For CaTe (rock salt), the goal is a density of 4.33 g/cm³, with a tolerance of 0.01 g/cm³. The setting to vary is the biaxial strain in the (001) plane, and each run is a PET-OMat-S calculation in UPET. The available runs cover -3.6, -2.4, -1.2 and 0 % and nothing in between.

Starting from 0 %, the calculation gives 4.25 g/cm³.

So far the result is too low, and stretching a crystal usually lowers its density. That points the search toward -1.2 %, where the value becomes 4.33 g/cm³.

The value meets the target of 4.33 g/cm³ within the tolerance. The search is complete after two runs.